At what pressure does the maximum zone-centre phonon frequency without LO shift of CuSn (NiAs type) reach 267.19 cm⁻¹, to within 2.00 cm⁻¹? We answer this with calculations using PBEsol in the unnamed plane-wave code. We are restricted to the settings 0, 2, 4 and 6 GPa, and no other runs can be performed.

Starting at 0 GPa, we find 237.69 cm⁻¹. The first run sat at the very edge of the available settings, and its value came out too low. That leaves only one direction in which to move, so the next run uses 2 GPa. The result is 248.42 cm⁻¹.

The straight line through the two latest runs meets the target at about 5.5 GPa. Taking the nearest available setting, 6 GPa, we find 268.15 cm⁻¹. Since this is close enough to the target of 267.19 cm⁻¹, no further runs are needed.

The following table brings the runs together in the order in which they were made, so the steps of the exercise can be followed at a glance.

\begin{tabular}{lr}
\hline
pressure (GPa) & max. phonon at Γ, no LO shift (cm⁻¹) \\
\hline
0 & 237.69 \\
2 & 248.42 \\
6 & 268.15 \\
\hline
\end{tabular}